Which of the crystals of space group C2 has the wanted minimum optical phonon frequency

Calculations with PET-OMat-S, run in UPET 0.3.1, are used here to find which of 9 crystals of space group C2 has a minimum optical phonon frequency of 132 cm⁻¹, within a tolerance of 3 cm⁻¹, testing one candidate at a time.

Previous calculations have established the bulk modulus of every candidate. These values are collected in the following table.

| candidate | bulk modulus (GPa) |
|---|---|
| Na2HfWO6 | 67 |
| Ga2In4As5N | 58 |
| TaCrP8 | 115 |
| Co4SiGe7 | 130 |
| Zr4Si7Ge | 117 |
| TiSn3Se2S6 | 37 |
| VCrP8 | 111 |
| Al3Cu2Ag | 100 |
| Fe2CoNi3 | 186 |

Previous results for crystals of space group C2 point to a pattern. Those with a higher bulk modulus tend to have a higher minimum optical phonon frequency, and this pattern steers the search. The calculation for Na2HfWO6, the first candidate, gives 92 cm⁻¹. To bring the value up toward the target, we take Zr4Si7Ge, with a higher bulk modulus of 117 GPa. Its result is 91 cm⁻¹. Against expectation, the result for Zr4Si7Ge is further from the target than before. The bulk modulus is only part of the story, and the search proceeds. Since the value falls short, the search moves to Fe2CoNi3, whose bulk modulus of 186 GPa is higher. It gives 134 cm⁻¹. This is close enough to the target of 132 cm⁻¹, so this crystal is the one the search was looking for, found after three runs.